Objective: find the thickness of a film with (100) faces at which the maximum atomic spin moment of MnGaGe (P4/nmm) reaches 3.42 μB within 0.02 μB. Each run is an r2SCAN calculation in VASP. The geometries are those obtained from an earlier relaxation with PBE. Runs are available only at the following settings: 3.9, 5.9, 7.9 and 9.9 Å.

At 5.9 Å, the calculated value is 3.50 μB. Since the value exceeds the target and a single point gives no slope, a run at 3.9 Å follows. Result: 3.85 μB. Reversing direction, the run at 7.9 Å gives 3.45 μB. Moving further in the same direction, to 9.9 Å, gives 3.41 μB. This value lies within the tolerance around the target of 3.42 μB, so the search stops here.